The aim is to find the biaxial strain in the (001) plane that brings the strain normal to the plane of MgZnCdO3 (Cmc2_1) to 4.5 %, with a tolerance of 0.5 %. Runs were done with r2SCAN in VASP. Runs can only be performed at the following settings: -3, -1.5, +1.5 and +3 %.

Starting at +1.5 %, the result is -2.9 %. The value so far is too low. Since a crystal that is stretched in a plane usually gets thinner across it, the next run uses -3 %, which gives 4.3 %. This falls within the tolerance, so the search is complete after two runs.